Target: a lattice parameter a of 3.007 Å for Ga2CuAuO4 (P-6m2), within 0.004 Å. Setting to vary: pressure. Each value is calculated with PET-OMat-S in UPET 0.3.1. Runs are possible only at 0, 3, 6 and 9 GPa.

The search begins at 0 GPa, where the value is 3.034 Å. The value so far is too high. Since pressure usually shortens the lattice parameters, the next setting is 3 GPa. It gives 3.008 Å. This is within the tolerance. The search ends after two runs.